Among 11 crystals of space group P2/m, which has a density of 9.09 g/cm³, within 0.20 g/cm³? We calculate the density for one candidate after another with r2SCAN in VASP 6.6.1.

The candidates and their known mean atomic masses:

| candidate | mean atomic mass (u) |
|---|---|
| Al7Co5Pt2 | 62.41 |
| ZrTi2MoC4 | 41.37 |
| ZrHf2TiO8 | 52.01 |
| Hf3TiO8 | 59.28 |
| Al5InN6 | 27.81 |
| ScGa2InN4 | 44.41 |
| Sc5InN6 | 35.30 |
| HfCd4SiO8 | 56.01 |
| SrHf5 | 163.34 |
| Ga5InN6 | 45.62 |
| NbW3Si8 | 72.43 |

Among crystals of space group P2/m, a higher mean atomic mass mostly goes with a higher density, according to earlier results. The search uses this rule.

Start with Sc5InN6. The result is 5.02 g/cm³.

The result is below target, so a higher mean atomic mass is called for. SrHf5 has 163.34 u and comes out at 10.76 g/cm³.

The value exceeds the target, so the choice moves to a lower mean atomic mass. NbW3Si8 (72.43 u) gives 8.79 g/cm³.

The search for a crystal with 9.09 g/cm³ ends without a match. The rule and the results so far place the required mean atomic mass between 72.43 u and 163.34 u. No untried candidate has mean atomic mass in this range. The closest of the computed values was that of NbW3Si8, namely 8.79 g/cm³.